# CuSeS (Pca2_1): adjusting strain along [010] under uniaxial stress to reach a set volume per atom

The question was at which strain along [010] under uniaxial stress the volume per atom of CuSeS (Pca2_1) reaches 18.125 Å³, within 0.005 Å³. We answered it with PBE calculations in GPAW 26.7.0. The possible settings were 0, +0.5, +1 and +1.5 %, and runs were restricted to these.

A first run was made at 0 % and gave 18.099 Å³. Because stretching a crystal usually gives it more volume and the last result was too low, the next setting followed directly: +0.5 %. Its run gave 18.126 Å³. This was close enough to 18.125 Å³, which ended the search after two runs. Interpolated between the runs, exactly 18.125 Å³ would be reached at about +0.481 %.